## Screening crystals of space group I-4 that contain selenium for a desired shear modulus

Among 13 crystals of space group I-4 that contain selenium, one with a shear modulus of 27 GPa within 1 GPa is sought. Candidates are calculated one after the other with PBE using the unnamed plane-wave code.

The following table lists the mean nearest-neighbour distance of the candidates, taken from earlier calculations.

```
candidate   mean nearest-neighbour distance (Å)
Ga2HgSe4                                 2.4924
GaInCdSe4                                2.5164
In2CdSe4                                 2.6457
In2CuAgSe4                               2.5270
AlGaAg2Se4                               2.4923
AlInCu2Se4                               2.4655
GaAuGeSe4                                2.4608
Ga2CdSe4                                 2.4880
Li2CdSiSe4                               2.4207
AlCuSiSe4                                2.3573
ZnHgSiSe4                                2.3914
ZnIn2Se4                                 2.5412
ZnAl2Se4                                 2.4343
```

As earlier results for crystals of space group I-4 that contain selenium show, those with a larger mean nearest-neighbour distance mostly have a lower shear modulus, and this relationship informs the order in which candidates are examined.

The search begins with In2CuAgSe4, for which the calculation gives 17 GPa.

Since the result falls short of the target, the next candidate is chosen with a smaller mean nearest-neighbour distance. This is AlCuSiSe4, with a mean nearest-neighbour distance of 2.3573 Å, and its calculation yields 26 GPa.

The deviation from the target lies within the tolerance. This crystal is accordingly the one sought, found after two runs.